To find which of 9 crystals of space group P3m1 has a minimum optical phonon frequency of 41.75 cm⁻¹ within 3.00 cm⁻¹, I calculated the candidates one by one using UPET at the PET-OMat-S level. The table below lists the bulk modulus of each candidate, taken from earlier calculations.

| candidate | bulk modulus (GPa) |
|---|---|
| Ni5Pt3Si4 | 159 |
| NiCuSbAs | 99 |
| ZnCd7Te8 | 34 |
| Mg2Cd2TeS3 | 46 |
| Mg2Cd2HgTe5 | 33 |
| Ge2SnPb3C2 | 49 |
| InAlN2 | 148 |
| Ge4SnC | 59 |
| CdSnSb2 | 35 |

Earlier results for crystals of space group P3m1 show that those with a higher bulk modulus mostly have a higher minimum optical phonon frequency, and I used this to guide the choice. A first calculation for Mg2Cd2TeS3 gave 30.90 cm⁻¹. With the result too low, a higher bulk modulus was called for, and Ge4SnC (59 GPa) came next, giving 41.97 cm⁻¹. Its value matches the target of 41.75 cm⁻¹ within the tolerance, so this is the crystal I was looking for.